### Screening crystals that contain gallium for a target maximum zone-centre phonon frequency without LO shift

For 15 crystals that contain gallium, the maximum zone-centre phonon frequency without LO shift is calculated with SevenNet-l3i5 in SevenNet, candidate by candidate, until one reaches 546.4 cm⁻¹ within 30.0 cm⁻¹.

Values of the bulk modulus, known from earlier calculations, are available for every candidate:

```
candidate           bulk modulus (GPa)
Ga3In2P5 (C2)                       63
Ga5AsP4 (Imm2)                      70
Sc2GaInSe6 (R3)                     36
Zn3Ga2O6 (R3m)                     155
Y2VGaO7 (Cm)                       108
AlGa4N5 (R-3m)                     220
YGaO3 (P6_3/mmc)                   163
GaInSb2 (C222)                      47
Ga2InBiO6 (P-3m1)                  156
GaNi5As (P4/mmm)                   166
Ga3InCu4O8 (P-3m1)                 147
Al2Ga4As3N3 (P3m1)                  73
GaInBiAs (P3m1)                     37
YGaN2 (Pmc2_1)                     132
GaIn2Te2Se (P3m1)                   43
```

The choice of candidate follows a trend from earlier results for crystals that contain gallium: where the bulk modulus is higher, the maximum zone-centre phonon frequency without LO shift is mostly higher as well.

For GaIn2Te2Se, the first candidate, the result is 123.4 cm⁻¹. Too low. The next candidate, Ga3InCu4O8, has a higher bulk modulus of 147 GPa and gives 700.5 cm⁻¹. Linear estimate from the last two results: a bulk modulus of about 119 GPa. Nearest candidate left: Y2VGaO7, with 108 GPa, giving 911.7 cm⁻¹. Against expectation, Y2VGaO7 moves the result away from the target. Since bulk modulus does not account for everything, the search proceeds. To lower the result, the search moves to a lower bulk modulus, choosing Ga3In2P5 (63 GPa). Its result is 324.6 cm⁻¹. From the last two results, a linear estimate puts the target at about 80 GPa in bulk modulus. Among those left, Al2Ga4As3N3 is nearest at 73 GPa, and its result is 556.3 cm⁻¹. The value meets the target 546.4 cm⁻¹ within the tolerance, so this crystal is the result of the search.